# The formation energy across crystals that contain magnesium and the search for a match

Among 11 crystals that contain magnesium, we look for one with a formation energy of -1.27 eV/atom, within 0.05 eV/atom, calculating the formation energy with PBEsol in Quantum ESPRESSO 7.5 for one candidate at a time. The mean nearest-neighbour distance of each candidate is known from earlier calculations and is listed below.

| candidate | mean nearest-neighbour distance (Å) |
|---|---|
| MgHgSnSe2S2 (C2) | 2.4791 |
| Mg2TeS (R3m) | 2.5347 |
| CaMg2BiP (P3m1) | 2.7550 |
| MgSiN2 (R-3m) | 1.9853 |
| MgCd3O4 (Cmc2_1) | 2.0781 |
| MgZn3Se4 (I-42m) | 2.4548 |
| Mg3HgTe3Se (R3m) | 2.7297 |
| Mg2Hg2SeS3 (P3m1) | 2.5078 |
| Mg2CdO3 (Immm) | 2.1172 |
| MgMnTeSe (Pmm2) | 2.5853 |
| MgCdO2 (P-4m2) | 2.0377 |

Earlier results for crystals that contain magnesium show that those with a larger mean nearest-neighbour distance mostly have a higher formation energy, and we use this to guide the choice among them.

1. The first candidate is CaMg2BiP, with a formation energy of -0.71 eV/atom.
2. Being above the target, this calls for a candidate with a smaller mean nearest-neighbour distance. MgZn3Se4, at 2.4548 Å, gives -0.79 eV/atom.
3. To bring the result down, we pick a crystal with a smaller mean nearest-neighbour distance, namely Mg2CdO3 (2.1172 Å), and obtain -2.14 eV/atom.

Our results, together with the rule that guided the search, narrow the mean nearest-neighbour distance of the wanted crystal to a window from 2.1172 Å to 2.4548 Å. No untried candidate lies in that window, so the search ends here after three runs. The closest result was -0.79 eV/atom for MgZn3Se4.